For Sr4V3O10 (I4/mmm), the biaxial strain in the (001) plane was sought at which the in-plane stress equals 1.65 GPa, within 0.10 GPa. The answer was obtained from SevenNet-l3i5 calculations in SevenNet 0.13.0. The settings at which runs are possible are limited to -1, -0.5, +0.5 and +1 %.

A value of -0.71 GPa was obtained from the first run, at -0.5 %. So far the value is too low. The next setting, +0.5 %, was picked on the side indicated by the fact that more stretching needs more tensile stress, and it gave 0.78 GPa.

A straight line through the last two results gives about +1.08 % for the target. The nearest available setting is +1 %, which gave 1.60 GPa. The target of 1.65 GPa is met within the tolerance, so no further runs were needed.